Biaxial strain in the (0001) plane and the band gap of ZrSiC2 (P6_3mc)

At which biaxial strain in the (0001) plane does the band gap of ZrSiC2 (P6_3mc) reach 0.83 eV, within 0.01 eV? Calculations with PBE in VASP answer this. The calculations can be done at -0.75, 0, +0.75 and +1.5 % only.

First, a run at 0 %. It gives 0.87 eV. This is too high. One run does not show which way to go. So a second run is made at +1.5 %. It gives 0.94 eV.

By a linear estimate from the last two runs, the target lies near −0.86 %. The closest setting is −0.75 %. Its result is 0.83 eV. This matches the target within the tolerance, so the search ends after three runs.